The task is to find which of 16 films that contain lithium has an ionisation energy of 8.238 eV, within 0.200 eV. The ionisation energy is calculated for one candidate at a time with PBEsol in VASP.

Values of band gap for the candidates, as obtained in earlier calculations, are collected below.

```
candidate,crystal structure,film,band gap (eV)
LiCuCl2(110),–,"7 Å, Cu at the surface",1.47
CaLiAlF6(11-20),P312,5.0 Å,6.23
Li5BrCl4(010),Immm,7.7 Å,4.84
RbLiSe(100),P4/nmm,16.0 Å,2.12
CaLi2GeO4(100),I-42m,5.1 Å,3.47
Li4NCl(11-20),R-3m,5.4 Å,1.41
LiGaS2(110),Pna2_1,10.1 Å,1.85
LiInF4(010),Pbcn,17.6 Å,3.17
Li3Al3H2F10(110),–,"9 Å, H at the surface",5.54
NaLiS2(010),C2/m,11.4 Å,1.08
LiCl(110),rock salt,7.2 Å,5.17
NaLiSb2Se4(010),Cm,11.5 Å,0.43
Li2PdO2(010),Immm,5.7 Å,1.08
NaLiAl2O4(010),C2/m,5.7 Å,3.59
Na3LiAgBr2Cl3(100),Imm2,6.0 Å,1.35
Li2TaSbO6(11-20),R-3,10.3 Å,2.32
```

The selection relies on a trend seen in earlier results for films that contain lithium: a larger band gap mostly accompanies a higher ionisation energy.

The first candidate is NaLiS2(010), with a calculated ionisation energy of 4.738 eV.

With the value too low, the next choice is Li5BrCl4(010), whose band gap of 4.84 eV is larger. The calculation gives 6.134 eV.

This is below the target, so a crystal with a larger band gap is taken next: CaLiAlF6(11-20), with a band gap of 6.23 eV. It gives 8.356 eV.

With this result the target of 8.238 eV is met within the tolerance, and the search among the crystals ends here.